The question is at which biaxial strain in the (0001) plane the density of Al7Co2Ni2Cu4 (P3m1) reaches 5.42 g/cm³, within 0.01 g/cm³. Calculations with MACE-MPA-0 in MACE answer it. The only settings that can be computed are -3.6, -2.4, -1.2 and 0 %.

The first setting tried is 0 %. The calculation gives 5.32 g/cm³.

The last value was too low. It is known that stretching a crystal usually lowers its density. We therefore try -1.2 %. With this setting the result is 5.42 g/cm³.

The result falls inside the tolerance. The search is complete.